We want to find the thickness of a film with (11-20) faces at which CdZnS2 (R3m) has a minimum direct gap of 1.85 eV, give or take 0.01 eV. To get there we run PBE calculations in VASP 6.6.1. The geometry of each crystal comes from an earlier relaxation with r2SCAN. The list of possible settings is short: 5.9, 7.9, 9.9 and 11.8 Å. Nothing outside that list can be run.

First we try 9.9 Å. The result is 1.90 eV. That is too high, and from one run we can't tell which way to go. So we try 5.9 Å as well, which gives 2.04 eV. The last step took us further from the target, so we switch sides and run at 11.8 Å. The result is 1.85 eV. That falls within the tolerance, so we are done.